At which biaxial strain in the (111) plane does the density of TiRuTe (half-Heusler) come to 7.624 g/cm³, within 0.020 g/cm³? This was determined from PBE calculations in VASP. Only the settings 0, +1.5, +3 and +4.5 % are accessible in the present set of runs.

At 0 %, the initial calculation yields 7.959 g/cm³. At this stage the result was too high. It is known that stretching a crystal usually lowers its density, so +3 % was chosen next, giving 7.726 g/cm³. From a straight line through the two most recent points, the target lies at roughly +4.3 %. At +4.5 %, the closest setting available, we obtain 7.612 g/cm³. This lies within the tolerance, and the search for 7.624 g/cm³ ended after three runs.